The aim is to find the biaxial strain in the (001) plane at which the strain normal to the plane of TaNbO5 (P2/m) reaches 2.1 %, within 0.2 %. Calculations with PET-MAD-S 1.6 in UPET are used. Runs can be made at -1.5, -0.75, +0.75 and +1.5 % and at no other settings.

The run at -0.75 % comes first and gives 1.1 %.

As the value is too low and a crystal that is stretched in a plane usually gets thinner across it, the next run uses -1.5 %. The result is 2.2 %. The result meets the target of 2.1 % within tolerance, so the search stops here, after two runs.